**The biaxial strain in the (11-20) plane at which Zn4SeS3 (P3m1) reaches a target mean nearest-neighbour distance**

At which biaxial strain in the (11-20) plane does the mean nearest-neighbour distance of Zn4SeS3 (P3m1) come to 2.351 Å? We accept results within 0.001 Å. The calculations use PBEsol in VASP. The runs are limited to 0, +0.5, +1 and +1.5 %.

We begin with a run at +1 %. It gives 2.346 Å. It is known that stretching a crystal usually moves its atoms apart. The current value is too low, so the next setting was +1.5 %. This run gave 2.351 Å. This result is within the tolerance. The search took two runs in total.